Target: a Debye temperature of 520.3 K, within 10.0 K. Candidates: 9 crystals of space group P4/mmm. Method: SevenNet-l3i5 in SevenNet, one candidate per run. The volume per atom of every candidate is known from earlier calculations:

| candidate | volume per atom (Å³) |
|---|---|
| Sn2TeS | 28.821 |
| NaTi2BiO6 | 11.863 |
| TaNb4Mo5 | 17.043 |
| BaAl4Si3 | 21.627 |
| MgCdO2 | 12.006 |
| CaTaNO2 | 13.083 |
| TiCo2RuSi8 | 14.357 |
| Mg2ZrTiO6 | 12.704 |
| Sr2NbSnO6 | 13.948 |

Among crystals of space group P4/mmm, earlier results link a larger volume per atom to a lower Debye temperature in most cases. The search uses this. The first run, on BaAl4Si3, yields 190.3 K. The value falls short of the target, which points to a smaller volume per atom. NaTi2BiO6, with 11.863 Å³, gives 523.1 K. This crystal is the one sought, and the search ends.